Sought here is the pressure at which HC5SIO (P2_1/c) attains a minimum direct gap of 0.65 eV, within 0.03 eV, as calculated with r2SCAN+D3(BJ) in the unnamed plane-wave code. Only the following settings are available for the runs: 0, 1.5, 3, 4.5 and 6 GPa.

The first run, at 0 GPa, gives 1.15 eV.

A value that is too high, from a first run at an extreme setting, leaves settings on one side only. Next in line was 3 GPa, which gave 0.65 eV. Since the result falls within the tolerance of the target, the search ends.